The task is to find, among 12 crystals that contain selenium, a crystal whose density is 4.61 g/cm³, allowing a deviation of 0.20 g/cm³. We calculate the candidates one after another with PET-OMat-S in UPET 0.3.1.

To guide the search we use the mean atomic mass, which is known for each candidate and shown in the following table.

```
candidate     structure  mean atomic mass (u)
Mg4Cd3Se3S4         R3m                 57.11
LiAgSe             P2_1                 64.59
Hg4TeSe2S        P4/mmm                140.00
ZnSe           P4_2/mnm                 72.18
Sn2SeS3            Ima2                 68.76
Pb7Se3S4           R-3m                129.68
Sn4PbSe5         I4/mmm                107.69
Sb2As2Te4SeS       Imm2                101.48
Li4SeS           P4/mmm                 23.13
Ge7Te3Se3S           Cm                 82.87
Zn4Be2Te3Se3         Cm                 74.94
Li2CdSiSe4          I-4                 58.78
```

Within crystals that contain selenium, earlier results show that the density is mostly higher when the mean atomic mass is higher. This observation guides the choice that follows.

Our starting candidate is Li2CdSiSe4, whose density is found to be 3.92 g/cm³. We are below the target, so we look for a higher mean atomic mass. The choice falls on ZnSe, with 72.18 u, which gives 4.82 g/cm³. If we draw a straight line through the last two results, we expect the target near a mean atomic mass of 69.05 u. The closest remaining crystal is Sn2SeS3 (68.76 u), which yields 4.54 g/cm³. Its value matches the target of 4.61 g/cm³ within the tolerance, so this crystal is the one we sought.